Search among crystals of two elements for a given product of resistivity and mean free path

The search is for a crystal among 9 crystals of two elements whose product of resistivity and mean free path is 13.7 ×10⁻¹⁶ Ω m² within 0.4 ×10⁻¹⁶ Ω m². Calculations with r2SCAN in the unnamed code are done for one candidate at a time. From earlier calculations, volume per atom is available for every candidate and is given in the table below.

| candidate | volume per atom (Å³) |
|---|---|
| CuRu (WC type) | 12.80 |
| VRe (CsCl type) | 13.78 |
| Cu3Ge (I4/mmm) | 12.37 |
| SrMg3 (Fm-3m) | 28.35 |
| Au2Pt (Immm) | 16.70 |
| CuPt (P4/mmm) | 13.47 |
| LaN2 (fluorite) | 16.57 |
| LiMg (P4/mmm) | 20.18 |
| NiRu (P4/mmm) | 12.05 |

Among crystals of two elements, volume per atom and product of resistivity and mean free path mostly rise together according to earlier results. This trend was used to pick the next candidate.

The search begins with LaN2. Its product of resistivity and mean free path comes out as 6.6 ×10⁻¹⁶ Ω m².

Too low a value is obtained, so the search moves to a larger volume per atom. LiMg, at 20.18 Å³, gives 9.8 ×10⁻¹⁶ Ω m².

The value is too low. A candidate with a larger volume per atom, SrMg3 at 28.35 Å³, was calculated next and yields 17.0 ×10⁻¹⁶ Ω m².

No crystal meeting the criterion was identified in three runs. The required volume per atom is estimated to lie between 20.18 Å³ and 28.35 Å³, judging from the results obtained and the rule followed in the search. None of the candidates not yet computed has a value in that range. The best result was recorded for SrMg3: 17.0 ×10⁻¹⁶ Ω m².